Screening crystals that contain cadmium for a specified volume per atom

This experiment searches 13 crystals that contain cadmium for a volume per atom of 19.33 Å³, with a tolerance of 0.60 Å³. The volume per atom of each candidate is obtained separately with PBEsol+D3 in GPAW 26.7.0.

The mean atomic mass of each candidate is already known and is listed below.

```
candidate                   mean atomic mass (u)
MgCdS2 (P-4m2)                              50.2
Cs2CdPbBr6 (Fm-3m)                         106.5
Cs2CdPbI6 (Fm-3m)                          134.7
CdSiP2 (I-42d)                              50.6
CdGeP2 (I-42d)                              61.7
MgCdTe2 (I-42d)                             98.0
ZnCdSe2 (P3m1)                              83.9
CsCdBr3 (cubic perovskite)                  97.0
Cs2CdPbCl6 (Fm-3m)                          79.8
Cs2CdPbH6 (Fm-3m)                           59.1
CdZnS2 (P3m1)                               60.5
CdSiAs2 (I-42d)                             72.6
Cs2CdPbF6 (Fm-3m)                           69.9
```

Earlier work on crystals that contain cadmium shows that a higher mean atomic mass is mostly found together with a larger volume per atom, and this is used to direct the search.

Candidate 1: MgCdTe2. Result: 32.56 Å³. Above target. Next: Cs2CdPbH6, lower mean atomic mass (59.1 u). Result: 16.42 Å³. Joining the two latest results by a straight line places the target near a mean atomic mass of 66.1 u. Cs2CdPbF6, with 69.9 u, is the nearest remaining candidate and yields 19.58 Å³. The result matches the target of 19.33 Å³, so this crystal is the one looked for, found after three runs.